Out of 14 crystals that contain cobalt, we want the one with a volume per atom of 12.2 Å³, within 0.2 Å³. Calculations use PBE in VASP and treat one candidate at a time.

The following table gives the known mean atomic mass of each candidate.

```
candidate   structure  mean atomic mass (u)
TlCo22C6        Fm-3m                    54
LuCo3B2        P6/mmm                    62
Fe4Co3Ni         Cmmm                    57
Ta2AlCo4Ag       Cmmm                    92
Zr3AlCo8          R3m                    64
HoCo2SiB         Cmcm                    64
TiAl2Co2W       P-4m2                    67
V6Co16Ge7       Fm-3m                    61
MnFe4CoO8       F-43m                    33
CoSi12B2         Imma                    28
SmCo10Mo2        Immm                    72
Co4SiGe3           R3                    60
HoGa6Co6         Immm                    72
Sr2Co2Ge         Fdd2                    73
```

Previous results for crystals that contain cobalt indicate that the volume per atom is mostly larger when the mean atomic mass is higher. That helps us choose among the candidates.

1. Starting with Ta2AlCo4Ag, we find a volume per atom of 13.4 Å³.
2. The value exceeds the target, so Sr2Co2Ge, with a lower mean atomic mass of 73 u, comes next and gives 22.0 Å³.
3. Against the expected trend, Sr2Co2Ge takes us further from the target. The mean atomic mass alone does not decide the outcome, and we go on. To bring the value down, you take MnFe4CoO8, with a lower mean atomic mass (33 u), and obtain 9.8 Å³.
4. With the value too low, the next choice is Fe4Co3Ni, which has a higher mean atomic mass of 57 u and gives 11.5 Å³.
5. The linear estimate through the last two points is a mean atomic mass of about 67 u. We calculate TiAl2Co2W, whose mean atomic mass of 67 u is closest, and get 13.4 Å³.
6. A linear estimate from the last two points suggests a mean atomic mass near 61 u. The closest remaining candidate is V6Co16Ge7, at 61 u, which gives 12.1 Å³.

This crystal matches the target of 12.2 Å³, and the search ends after six runs.